The task is to find, among 10 crystals of space group R3m, a crystal with a maximum zone-centre phonon frequency without LO shift of 323 cm⁻¹ to within 6 cm⁻¹. Each candidate is calculated in turn with PBE+D3(BJ) in SIESTA 5.4.2. Earlier calculations provide the volume per atom for every candidate, as summarised below.

| candidate | volume per atom (Å³) |
|---|---|
| GaIn4Sb3P2 | 30.2 |
| HgPbTeSe | 37.4 |
| GaInAs2 | 26.2 |
| AlInSbAs | 29.1 |
| GaInN2 | 13.8 |
| InSe | 29.8 |
| GaInSb2 | 32.4 |
| GaInP2 | 23.3 |
| Mg2BiCl | 26.2 |
| AlInBiAs | 30.7 |

For crystals of space group R3m, earlier results indicate that the maximum zone-centre phonon frequency without LO shift is mostly lower where the volume per atom is larger, and the search made use of this.

We begin with AlInSbAs, which gives 353 cm⁻¹.

To bring the result down, we choose a crystal with a larger volume per atom, AlInBiAs at 30.7 Å³, which gives 347 cm⁻¹.

A linear estimate from the last two results places the target near a volume per atom of 37.1 Å³, so we take HgPbTeSe, the closest remaining candidate at 37.4 Å³, which yields 167 cm⁻¹.

From the last two results, a linear estimate suggests a volume per atom of about 31.6 Å³. Among the remaining crystals, GaInSb2 (32.4 Å³) lies nearest and gives 214 cm⁻¹.

Taken together, the results so far and the rule that guided the search place the wanted crystal at a volume per atom between 30.7 Å³ and 32.4 Å³, yet none of the candidates still untried falls in that interval. The closest result came from AlInBiAs, at 347 cm⁻¹, and the search ends here after four runs.